The question here is which pressure brings the volume per atom of Ba3Ti2SnO9 (P4/mmm) to 12.7 Å³ within 0.1 Å³, and we address it with rigid-ion Morse in LAMMPS 22 Jul 2025. Runs were possible at 0, 4, 8 and 12 GPa and at no other settings, which limits the question to these points.

We begin at 12 GPa, which yields 12.4 Å³.
The value so far was too low. Because pressure lowers the volume per atom, the next run used 4 GPa, which gave 12.9 Å³.
A linear estimate from the last two runs points to about 7.2 GPa, so we run at 8 GPa, the closest available setting, and obtain 12.7 Å³.
That is close enough to the target of 12.7 Å³, and the search is complete after three runs.